# Searching crystals that contain platinum for a given density

I look for a density of 8.9 g/cm³, within 0.3 g/cm³, among 12 crystals that contain platinum. The calculations are done with PBEsol in VASP 6.6.1, one crystal at a time.

The following table gives the mean atomic mass of the candidates, which is known beforehand.

| candidate | structure | mean atomic mass (u) |
|---|---|---|
| Co3PtSi3Ge | Pm | 66.10 |
| Ag2Au2Pt | P2/m | 160.95 |
| Pt3Ir5WMo7 | Pm | 150.11 |
| PdPtTe4 | P-3m1 | 135.32 |
| Co4NiPt2 | C2/m | 97.80 |
| PtRuW6 | P4/mmm | 174.90 |
| Pt4Si3Ge | Pmn2_1 | 117.15 |
| MnFe3NiPt | Pm | 79.37 |
| PtRu | C2/m | 148.07 |
| PtGe2 | fluorite | 113.45 |
| Al4PtRh | P4/mmm | 67.65 |
| Fe2CoPt | P-6m2 | 91.43 |

For crystals that contain platinum, I know from earlier results that the density mostly rises with the mean atomic mass. Where I need a higher density, I pick a candidate whose mean atomic mass is higher.

1. To begin, I calculate Ag2Au2Pt and obtain a density of 16.4 g/cm³.
2. Too high, then. I move to Fe2CoPt, whose mean atomic mass is lower at 91.43 u, and get 12.3 g/cm³.
3. Since the value lies above the target, I choose a crystal with a lower mean atomic mass. This is Co3PtSi3Ge (66.10 u), which gives 8.7 g/cm³.

That is within the tolerance, so this is the crystal I was looking for.